# Selecting from crystals of space group C222 by band gap

Our task is to find, among 11 crystals of space group C222, a crystal whose band gap is 4.17 eV, within 0.20 eV. Each candidate is calculated in turn with r2SCAN, using VASP 6.6.1. Before these calculations, the structures were relaxed with a different method, PBE.

For every candidate the mean atomic mass is known beforehand, and we list it below.

```
candidate   mean atomic mass (u)
HfSi4Ge6Sn                 70.44
ZrHfGe2O8                  45.25
ZrSi2O6                    27.04
HfSi2O6                    36.74
ZrTa2MoSi8                 64.48
AuHgGe8                    97.86
ZrHf3O8                    62.89
TiSi2O6                    22.23
Ta2NbSi6                   69.26
Ti2VMoSi8                  38.94
Ti2GeO6                    29.37
```

A useful guide comes from earlier results for crystals of space group C222. Those with a higher mean atomic mass mostly have a smaller band gap, so we pick candidates with this in mind. We begin with Ta2NbSi6, for which the calculation gives 0.00 eV. This is too low, so we turn to a crystal with a lower mean atomic mass: Ti2GeO6, whose mean atomic mass is 29.37 u. It gives 4.08 eV. That is close enough to the target of 4.17 eV, so this crystal is our answer.